Among 15 crystals of space group Cm that contain phosphorus, which one has a minimum direct gap of 1.14 eV to within 0.06 eV? We calculate the minimum direct gap with PBEsol in VASP, taking one candidate at a time. For every candidate we already know the mean atomic mass, as given in the following table.

```
candidate,mean atomic mass (u)
Al3Ga2AsP4,41.9
B5P4N,19.2
Al2B3P5,24.1
Ga7As3P4,59.8
Al4GaAsP4,37.6
AlGa3P2N2,40.8
MgVPO6,22.5
Al3Ga2As2P3,46.3
Al3Ga2P5,37.5
In5AsP4,77.3
Al5GaAs5P,50.9
Ga5InAs3P3,65.1
Al3InAs3P,56.4
GaIn4AsP4,72.8
Ga5SbAs2P2,68.2
```

We know from earlier results that, within crystals of space group Cm that contain phosphorus, a higher mean atomic mass usually comes with a smaller minimum direct gap, and we let this guide the choice.

We begin with GaIn4AsP4, whose minimum direct gap comes out at 0.39 eV.

Since the value is too low, we choose Al5GaAs5P, which has a lower mean atomic mass of 50.9 u. The calculation yields 1.56 eV.

The linear estimate from the last two results is a mean atomic mass of about 58.8 u. Among the remaining crystals, Ga7As3P4, with 59.8 u, is nearest, and its value is 1.15 eV.

Since the result falls within the tolerance, the search ends with this crystal.